We want to find the share of N replaced by C at which Si2GeN4 (Pm) has a lattice parameter b of 2.979 Å, give or take 0.001 Å. To find it, we run PET-OMat-S+D3(BJ) calculations in UPET. The available settings are limited to 0, 4.17, 6.25 and 12.5 %.

At 12.5 %, the first calculation yields 2.993 Å. The first run already used a setting at one end of the range, and its result came out too high. That leaves only the settings on one side, so the next run uses 4.17 %, which gives 2.979 Å. The result is close enough to the target, so we are done after two runs.